Calculations with Tersoff, performed in LAMMPS, are used to find the biaxial strain in the (001) plane that brings the in-plane stress of Ge (diamond) to −1.277 GPa within 0.200 GPa. The set of settings for which runs are possible is limited to -1.5, -0.75, +0.75 and +1.5 %.

The first calculation, at −1.5 %, gives −2.422 GPa. It is known that more stretching needs more tensile stress. With the value so far too low, +0.75 % was therefore calculated next, giving 1.130 GPa. A linear estimate from the last two runs places the target at about −0.77 %. The calculation is therefore performed at −0.75 %, the closest available setting, and yields −1.185 GPa. The result therefore agrees with the target of −1.277 GPa within the tolerance, so no further runs were made. In total, three runs were required.